### The density of crystals that contain palladium and the search for a target value

Which of 10 crystals that contain palladium has a density of 7.1 g/cm³, within 0.2 g/cm³? To answer this, candidates are calculated one after another with PET-OMAD-S in UPET 0.3.1.

Below, the table lists the mean atomic mass of each candidate, which is already known.

```
candidate	structure	mean atomic mass (u)
PdIr	P4/mmm	149.32
PdPtTe2	R3m	139.18
BaCaPd4As4	I4/mmm	90.28
PdSi	rock salt	67.25
Pd2PtBi3	R-3c	172.48
Co3PdSi4	R3	49.44
HfGaPd2	Heusler	115.26
Pd5Mo	P-62m	104.68
Ba3Pd6Sb2AsP3	Cm	97.46
CuPd	CsCl type	84.98
```

The next candidate was chosen using a trend from earlier results for crystals that contain palladium: a higher mean atomic mass mostly goes with a higher density.

Pd5Mo is calculated first, with a result of 12.0 g/cm³. Too high, so a crystal with a lower mean atomic mass is tried: Co3PdSi4, at 49.44 u, which gives 7.2 g/cm³. The result matches the target of 7.1 g/cm³ within the tolerance, so this crystal is the one sought.